### Finding the strain along [110] under uniaxial stress that gives BaCu2S2 (I4/mmm) the wanted uniaxial stress

This entry tracks the search for the strain along [110] under uniaxial stress that brings the uniaxial stress of BaCu2S2 (I4/mmm) to 0.5 GPa, within 0.1 GPa, using PET-MAD-S 1.6 calculations in UPET 0.3.1. We only have calculations at -1.5, -0.75, +0.75 and +1.5 %, so those are the settings to choose from.

The search begins at +1.5 %, with a result of 1.0 GPa. So far the result is too high. We know that more stretching needs more tensile stress, so the search moves to -0.75 %. That run gives -0.5 GPa. Drawing a straight line through the last two results puts the target near +0.75 %. The nearest setting we can use is +0.75 %, with a result of 0.6 GPa. That counts as a match for the target, and the search ends here after three runs.